Biaxial strain in the (001) plane as a means of adjusting the volume per atom of Cd4TeSeS2 (Cm)

We sought the biaxial strain in the (001) plane at which the volume per atom of Cd4TeSeS2 (Cm) reaches 26.610 Å³, within 0.050 Å³, using Stillinger-Weber calculations in LAMMPS. The calculations are limited to -3, -2, -1 and 0 %.

The starting point was -2 %, which gave 26.944 Å³. So far the result is too high. It is known that stretching a crystal usually gives it more volume. The search therefore moves to -3 %. There the value is 26.599 Å³. This meets the tolerance. In total, the search required two runs.